The aim is to find which of 12 crystals that contain boron has a Young's modulus of 192.90 GPa, within 10.00 GPa. The Young's modulus is calculated for one candidate at a time with PET-MAD-S 1.6 in UPET 0.3.1. Earlier calculations provide the mean nearest-neighbour distance of all candidates. They are collected in the table below.

```
candidate         mean nearest-neighbour distance (Å)
GaBP2 (P3m1)                                     2.08
B3AsPN (P3m1)                                    1.79
Sc2BN3 (I4/mmm)                                  1.65
InB3P4 (P-43m)                                   2.10
Al3B3Sb5P (P3m1)                                 2.32
HfVB2 (Pmc2_1)                                   2.08
Y2GaBSb4 (Pm)                                    2.57
B2CS (R3m)                                       1.69
Tl2BC2 (I4/mmm)                                  1.88
AlB4As5 (R3m)                                    2.10
AlB6P7 (R3m)                                     1.99
TaZn2BAs4 (I-4)                                  2.25
```

The candidates are crystals that contain boron. For such crystals that contain boron, earlier results link a larger mean nearest-neighbour distance with a lower Young's modulus in most cases. The choice relies on this link.

The search starts with B2CS, which gives 379.93 GPa. The result is too high, so the next candidate has a larger mean nearest-neighbour distance: InB3P4, at 2.10 Å. It gives 191.51 GPa. This crystal meets the target, which ends the search.